Goal: find the pressure at which the density of SiSnPb2Sb4 (I-4) reaches 8.34 g/cm³, within 0.03 g/cm³. Calculations with PET-MAD-S 1.6 in UPET 0.3.1 are used to answer this. Available settings for the runs: 0, 1.5, 3 and 4.5 GPa, and no others.

The search starts at 0 GPa, which gives 7.76 g/cm³.

Current result is too low, and pressure raises the density. That points to 3 GPa, which comes out at 8.15 g/cm³.

The target should fall at about 4.5 GPa, going by a straight line through the last two runs. 4.5 GPa is the nearest available choice and gives 8.32 g/cm³.

This meets the tolerance. Search finished.

The table below collects every run so far, in order of execution.

| pressure (GPa) | density (g/cm³) |
|---|---|
| 0 | 7.76 |
| 3 | 8.15 |
| 4.5 | 8.32 |